Searching among crystals of space group P-3m1 for a crystal with a given maximum zone-centre phonon frequency without LO shift

I search 13 crystals of space group P-3m1 for a maximum zone-centre phonon frequency without LO shift of 234.38 cm⁻¹, allowing 20.00 cm⁻¹. One candidate at a time, I compute the maximum zone-centre phonon frequency without LO shift with PBEsol in the unnamed plane-wave code.

The mean atomic mass of each candidate is already known and listed below.

| candidate | mean atomic mass (u) |
|---|---|
| CdAg2Au | 131 |
| CdPb2SeS2 | 112 |
| SrCa2F6 | 31 |
| MnCu2N2 | 42 |
| ZrCrN2 | 43 |
| Ag2AuSb | 134 |
| Li2SnN2 | 32 |
| BaSr2Ti3O9 | 40 |
| TaNbC2 | 74 |
| VMo3N4 | 49 |
| AlCu2Ag | 65 |
| LaSc2N3 | 45 |
| PtRh | 149 |

In earlier results for crystals of space group P-3m1, the maximum zone-centre phonon frequency without LO shift is mostly lower when the mean atomic mass is higher. This tells me which candidate to try. I start with LaSc2N3, whose maximum zone-centre phonon frequency without LO shift comes out as 576.79 cm⁻¹. The result is above the target. Next I try CdPb2SeS2, whose mean atomic mass is higher (112 u), and obtain 237.82 cm⁻¹. Answer: CdPb2SeS2. Its value of 237.82 cm⁻¹ meets the target after two runs.